Calculations with PBEsol in VASP are made one candidate at a time to find which of 13 crystals that contain hafnium has an electronic permittivity of 4.40, within 0.20.

Previously calculated values of band gap are as follows.

| candidate | structure | band gap (eV) |
|---|---|---|
| CaHfF6 | Fm-3m | 7.540 |
| Hf2SiSnO8 | I-4m2 | 3.469 |
| ZrHf2O6 | C222 | 4.593 |
| CeHfO4 | P4/mmm | 1.898 |
| ZrHfTi2O8 | P422 | 2.946 |
| Hf3SiO8 | P-4m2 | 1.870 |
| ZrHfN2F2 | P-4m2 | 3.387 |
| ZrHfO4 | I-4m2 | 4.033 |
| HfTi3O8 | I-42m | 2.488 |
| HfSn3O8 | P-4m2 | 1.333 |
| MgHfB2O6 | R-3 | 4.928 |
| HfSiGe4N8 | R3m | 1.893 |
| HfSnN2F2 | P-4m2 | 1.608 |

In earlier results for crystals that contain hafnium, the electronic permittivity is mostly lower when the band gap is larger. This relation is used to select the next candidate.

1. Candidate 1 is ZrHf2O6, and the result is 2.74.
2. Since the value falls short of the target, a crystal with a smaller band gap is chosen next. This is ZrHfTi2O8, at 2.946 eV, which gives 6.19.
3. A linear estimate based on the last two results points to a band gap of about 3.801 eV, and ZrHfO4, the nearest remaining candidate at 4.033 eV, yields 4.31.

This crystal therefore meets the criterion, and the search stops after three runs.